Finding the pressure that gives W2MoO9 (P4/mmm) a set lattice parameter a

UPET calculations with PET-OMAD-S guide the search. The target is a lattice parameter a of 3.7743 Å for W2MoO9 (P4/mmm), within 0.0030 Å. We vary the pressure. The runs exist for 0, 2.5, 5, 7.5 and 10 GPa, and for no other settings.

We begin with 0 GPa. This gives 3.8014 Å. Our current result is too high. Because pressure usually shortens the lattice parameters, we choose 2.5 GPa next. That run gives 3.7878 Å.

The last two runs give a linear estimate of about 5.0 GPa. We choose 5 GPa, the closest setting, and find 3.7750 Å. This lies within the tolerance of the target, so the search ends.